Which of 10 crystals that contain aluminium has a Debye temperature of 498 K, within 4 K? The Debye temperature is calculated with LDA in GPAW, one candidate at a time. Candidates and their volume per atom, known from earlier calculations:

\begin{tabular}{lr}
\hline
candidate & volume per atom (Å³) \\
\hline
AlGaSbP (Pmm2) & 23.8 \\
NbAlCu2 (Heusler) & 13.4 \\
AlIn2AsP2 (I-4m2) & 23.8 \\
AlGa2SbP2 (I-4m2) & 22.4 \\
LaScAlBiO6 (R3) & 11.7 \\
Al3Rh (Cu3Au type) & 13.9 \\
La2YAlO6 (R-3) & 12.5 \\
AlAs (wurtzite) & 22.4 \\
ScAlCu2 (Heusler) & 13.9 \\
AlAs (Pa-3) & 20.5 \\
\hline
\end{tabular}

Earlier results for crystals that contain aluminium show that those with a larger volume per atom mostly have a lower Debye temperature. This guides the choice here. For NbAlCu2, the first candidate, the result is 340 K. That is too low, so a crystal with a smaller volume per atom is next: LaScAlBiO6, at 11.7 Å³. It gives 497 K. That matches the target of 498 K, so this is the crystal sought. The search ends after two runs.